### Screening crystals of space group R-3 by Young's modulus

We look for a Young's modulus of 255 GPa, within 10 GPa, among 13 crystals of space group R-3. One crystal is calculated at a time. The method is PBE, and the program is the unnamed code.

Previously calculated values of the volume per atom are shown below. Each row is one candidate.

| candidate | volume per atom (Å³) |
|---|---|
| LiNbO3 | 11.5 |
| La2FeBiO6 | 14.9 |
| FeAgC2O6 | 11.3 |
| Al2O3 | 9.2 |
| PdPtF6 | 14.4 |
| Ga2O3 | 10.6 |
| NiPtF6 | 12.7 |
| Li2TaPO6 | 9.1 |
| Li2NbBiO6 | 11.6 |
| ZnPtF6 | 13.3 |
| Na2TaAsO6 | 10.9 |
| Li2TaAsO6 | 9.9 |
| HfNiO3 | 11.5 |

For crystals of space group R-3, earlier data link volume per atom and Young's modulus in opposite directions. A larger volume per atom mostly comes with a lower Young's modulus. The search follows this link.

The search starts with HfNiO3. The result is 172 GPa. The value falls short of the target. The search moves to a smaller volume per atom. Li2TaAsO6 has 9.9 Å³ and gives 274 GPa. By a straight line through the last two results, the target lies near a volume per atom of 10.2 Å³. The next candidate is Ga2O3, with 10.6 Å³. It gives 202 GPa. Result: none found. The volume per atom sought lies between 9.9 Å³ and 10.6 Å³, judging by the search rule and the data gathered. Every candidate inside that window has already been tried. The best result belongs to Li2TaAsO6, at 274 GPa.